### Locating the shear strain between [010] and [100] at which TiAl2 (Cmmm) attains a given mean nearest-neighbour distance

Calculations with EAM in LAMMPS are used to locate the shear strain between [010] and [100] at which the mean nearest-neighbour distance of TiAl2 (Cmmm) reaches 2.810 Å to within 0.004 Å. Runs are limited to 0, +1.8, +3.6 and +5.4 %, and no intermediate settings are available.

At 0 %, the starting point, the result is 2.835 Å.
At the extreme setting used first, the value was too high. Settings on one side are therefore the only ones left, and +1.8 % was tried next. It gave 2.812 Å.
The deviation from the target is now within the tolerance. In all, two runs were made.